Task: find the biaxial strain in the (0001) plane at which the volume per atom of InCoCu (P3m1) reaches 13.389 Å³, within 0.020 Å³. We answer this with LDA calculations in VASP. You can run the calculation at -1, -0.5, 0, +0.5 and +1 %, but at no other setting.

At 0 %, the first run gives 13.210 Å³.

With +1 % we get 13.389 Å³. We chose this setting because the last value was too low and stretching a crystal usually gives it more volume.

That meets the target of 13.389 Å³. No more runs are needed.